Among 10 crystals that contain indium, the search looks for a maximum zone-centre phonon frequency without LO shift of 488.83 cm⁻¹, within 20.00 cm⁻¹. Each candidate receives its own calculation with r2SCAN in the unnamed code.

Earlier calculations provide the mean nearest-neighbour distance of every candidate. The table shows these values.

```
candidate           mean nearest-neighbour distance (Å)
InP (zinc blende)                                2.5578
InBi (zinc blende)                               2.9257
InCuSe2 (I-42d)                                  2.4719
InPO4 (I4_1/amd)                                 1.6543
Sc3InN (Pm-3m)                                   2.4118
AlInIr6 (P4/mmm)                                 2.7070
InGaZnO4 (R3m)                                   1.9811
GaIn3N4 (P3m1)                                   2.0743
AlInAu6 (P4/mmm)                                 2.8660
InSn (NiAs type)                                 3.0821
```

Earlier results for crystals that contain indium show that those with a larger mean nearest-neighbour distance mostly have a lower maximum zone-centre phonon frequency without LO shift. This guides the choice of candidates.

The first result, for AlInAu6, is 186.44 cm⁻¹.

The value is too low, so Sc3InN, with a smaller mean nearest-neighbour distance of 2.4118 Å, comes next and gives 476.19 cm⁻¹.

The crystal therefore fits the target, which ends the search.